This problem asks for the biaxial strain in the (110) plane that brings the maximum zone-centre phonon frequency without LO shift of KZnF3 (cubic perovskite) to 421.0 cm⁻¹, within 0.4 cm⁻¹. Each run is a PBEsol calculation in VASP 6.6.1. Runs are possible at -1.2, 0, +1.2 and +2.4 %, and at no intermediate or other setting.

A first run is made at -1.2 %. It gives 456.2 cm⁻¹.

The first run, at the extreme setting, gave a value that was too high, which leaves only one direction open. The run at +1.2 % comes next and yields 421.0 cm⁻¹. With 421.0 cm⁻¹ at +1.2 %, the target of 421.0 cm⁻¹ is met. In total, two runs were needed.